The basal-plane lattice thermal conductivity at 300 K of AlN (wurtzite) as a function of biaxial strain in the (11-20) plane

Calculations with r2SCAN in the unnamed plane-wave code serve to establish the biaxial strain in the (11-20) plane at which AlN (wurtzite) attains a basal-plane lattice thermal conductivity at 300 K of 354.41 W/(m K), within 3.00 W/(m K). The available runs are restricted to the settings -2.25, -1.5, -0.75 and 0 %.

At 0 %, the first run yields 346.72 W/(m K). Because the initial run was made at the extreme setting and its value was too low, the search could continue in one direction only. At -0.75 % the value is 359.83 W/(m K). Neither -0.75 % nor 0 %, which are neighbours among the available settings, gives a result within the tolerance, although the target of 354.41 W/(m K) lies between them. The nearest is -0.75 % with 359.83 W/(m K). Interpolating linearly, the target would be reached at about -0.44 %.